Sought: the biaxial strain in the (11-20) plane at which the band gap of MgZnCdO3 (P-3m1) reaches 0.98 eV, within 0.01 eV. This is answered by calculations with PBEsol in VASP. Only the settings -2, -1, 0, +1 and +2 % can be used for runs.

A first run at 0 % gives 0.94 eV. Too low. Since one run does not show which way to go, +2 % is tried next and gives 0.76 eV. Since the last step led away from the target, the search turns back. At -2 %, the result is 1.00 eV. A run at -1 % follows, between -2 % and 0 %, whose results enclose the target. It gives 0.97 eV. The target is reached within the tolerance, and the search is stopped. Interpolation between runs puts exactly 0.98 eV at about -1.33 %.

The runs are collected in the following table, in the order in which they were carried out.

| strain (%) | band gap (eV) |
|---|---|
| 0 | 0.94 |
| 2 | 0.76 |
| -2 | 1.00 |
| -1 | 0.97 |